### Finding the share of Ge replaced by C that gives Ge (diamond) a chosen Young's modulus

The goal is to find the share of Ge replaced by C that gives Ge (diamond) a Young's modulus of 355 GPa, within 50 GPa. Calculations with PBEsol in VASP are used for this. Runs are possible only at the following settings: 0, 37.5, 50, 87.5 and 100 %.

A first run is made at 100 %. It gives 1137 GPa.

A value above the target at the end of the range leaves only one direction open. The run with 50 % comes next and gives 360 GPa. The target of 355 GPa is met within the tolerance. The search took two runs.